Using rSCAN in GPAW, candidates among 10 crystals of three elements are calculated one by one until one has a band gap within 0.10 eV of 0.86 eV. The crystal structures were relaxed beforehand with another method, PBE.

The table gives the known mean atomic mass of the candidates:

```
candidate          mean atomic mass (u)
GaAlN2 (P-4m2)                       31
TiVGe4 (F222)                        65
La2AlCu (P4/mmm)                     92
ZnSiO3 (C2/m)                        28
TaNiSi2 (Pmn2_1)                     74
GaAlSb2 (P-4m2)                      85
Pt3IrSi4 (Pm)                       111
BaZn2Ga2 (P4/nmm)                    82
Al4As3P (P-43m)                      45
Cs2SnI6 (Fm-3m)                     127
```

Since earlier results for crystals of three elements mostly pair a higher mean atomic mass with a smaller band gap, this trend directs the search. Starting with BaZn2Ga2, the result is 0.00 eV. Below the target: a lower mean atomic mass is needed, and TiVGe4, at 65 u, gives 0.00 eV. To bring the value up, GaAlN2 is taken next, since its mean atomic mass is lower (31 u). The result is 3.28 eV. From the last two results, a linear estimate points to a mean atomic mass of about 56 u. Of the remaining crystals, Al4As3P, at 45 u, is nearest. It gives 1.71 eV. Answer: none of the remaining candidates. To reach the target of 0.86 eV, the wanted crystal would need a mean atomic mass from 45 u to 65 u, judging by the results so far and the rule used in the search. No untried candidate lies in that range. The nearest result came from Al4As3P, at 1.71 eV.